Among 14 crystals with the antifluorite structure, we look for a Young's modulus of 54.30 GPa. Anything within 6.00 GPa will do. The Young's modulus comes from PET-MAD-S 1.6 calculations in UPET, done for one candidate after another.

Earlier calculations give the mean nearest-neighbour distance of each candidate. They are listed below.

| candidate | mean nearest-neighbour distance (Å) |
|---|---|
| Mg2C | 2.355 |
| In2Pt | 2.775 |
| Ga2Au | 2.638 |
| Cd2C | 2.524 |
| Mg2Ge | 2.757 |
| Zn2C | 2.222 |
| Ga2Pt | 2.576 |
| Al2Pd | 2.562 |
| Mg2Si | 2.741 |
| Zn2Ge | 2.587 |
| In2Au | 2.847 |
| Zn2Pt | 2.567 |
| Al2Cu | 2.495 |
| Zn2Sn | 2.748 |

Here a rule from crystals with the antifluorite structure helps. As the mean nearest-neighbour distance goes up, the Young's modulus mostly goes down in these crystals. We choose accordingly.

1. We begin with Zn2C. Its calculated Young's modulus is 187.94 GPa.
2. Too high, so the next pick has a larger mean nearest-neighbour distance. That is Ga2Au, at 2.638 Å, and it comes out at 52.91 GPa.

That is our crystal. In total we made two runs.